Screening crystals that contain aluminium for a target bulk modulus

My aim is a crystal among 9 crystals that contain aluminium with a bulk modulus of 181.95 GPa, give or take 5.00 GPa. I run PET-OMAD-S calculations in UPET 0.3.1 for one candidate after another. Here are the known values of the formation energy for the candidates, taken from earlier calculations.

```
candidate     structure  formation energy (eV/atom)
Al2GaInN4         P-42m                       −0.85
Al2GaBiAs2         P3m1                       −0.15
AlIn5As3P3         P3m1                       −0.23
Al3Ga5Au4         P-43m                       −0.31
ScAl3Ir4          Im-3m                       −0.95
AlGa4P5             R3m                       −0.44
Sc3AlIr4          Im-3m                       −0.98
TiNb2Al          P4/mmm                       −0.08
Al2Ga4As3P2N         C2                       −0.39
```

Earlier results for crystals that contain aluminium show that those with a higher formation energy mostly have a lower bulk modulus, and I used this to guide my choice. The first candidate is AlGa4P5, with a bulk modulus of 79.23 GPa. The value is below the target. I therefore chose Sc3AlIr4, with its lower formation energy of −0.98 eV/atom, and got 182.43 GPa. This crystal meets the target of 181.95 GPa, and I stopped the search here.